**Finding the share of In replaced by Al that gives Sc3In2N5 (R-3m) a chosen lattice parameter c**

Our task is to find the share of In replaced by Al at which Sc3In2N5 (R-3m) has a lattice parameter c of 12.799 Å, within 0.030 Å. Calculations with PBEsol, run in VASP 6.6.1, will answer it. Only the settings 0, 25, 50, 75 and 100 % are open to calculation, and no values in between can be tried.

At 0 %, the starting point, the result is 13.103 Å.

Starting at an end of the range gave a value that was too high. That leaves a single direction to search in, and the next choice is 50 %. It yields 12.784 Å. The search is finished, since this value is close enough to 12.799 Å. It took two runs.